### InAg3 (Cu3Au type): volume per atom as a function of pressure

A search was made for the pressure that brought the volume per atom of InAg3 (Cu3Au type) to 17.180 Å³, within 0.060 Å³, using calculations with r2SCAN+D3(BJ) in VASP. No settings other than 0, 2.5, 5 and 7.5 GPa could be used for the runs.

Starting at 0 GPa, the calculation gave a value of 17.963 Å³. The current value was too high, and because pressure lowers the volume per atom, the search turned to the side this implied. At 5 GPa the result was 17.198 Å³. This value satisfied the tolerance set for the target, and the search finished after two runs in total.